Among 10 crystals of space group P1, we look for one with a Young's modulus of 73 GPa, within 6 GPa. Each candidate is calculated in turn, using PET-OMAD-S in UPET 0.3.1. From earlier calculations, the candidates have these values of mean nearest-neighbour distance:

```
candidate       mean nearest-neighbour distance (Å)
ZrHf2Si3N8                                   1.8013
Cs8Mg4Sb3AsI4                                3.1541
Cu2Au3Sn                                     2.6315
SiGeSnPb2C3                                  2.0986
Nb8As7P                                      2.5719
Te2Se7                                       2.5102
Al6Ga4In2As3P9                               2.3853
GaAg2BSe3S                                   2.1698
ZnCd3HgTe5                                   2.7408
Sr4Hf4Pb4BiAs                                2.8956
```

Among crystals of space group P1, a larger mean nearest-neighbour distance has mostly gone together with a lower Young's modulus in earlier results, and we use this to choose. The search begins with Cs8Mg4Sb3AsI4, which gives 11 GPa. That is too low, so next we take a crystal with a smaller mean nearest-neighbour distance: Cu2Au3Sn, whose mean nearest-neighbour distance is 2.6315 Å. It gives 52 GPa. A straight line through the last two results puts the target at a mean nearest-neighbour distance of about 2.3638 Å. Of the candidates left, Al6Ga4In2As3P9 comes nearest (2.3853 Å), and it gives 98 GPa. A linear estimate based on the last two results suggests a mean nearest-neighbour distance of about 2.5191 Å. We therefore calculate Te2Se7, whose mean nearest-neighbour distance of 2.5102 Å is the nearest remaining, and find 54 GPa. The search ends without a match. On the results so far and the rule guiding the search, the crystal sought should have a mean nearest-neighbour distance between 2.3853 Å and 2.5102 Å, yet none of the untried candidates falls in that range. The closest result was that of Te2Se7, at 54 GPa.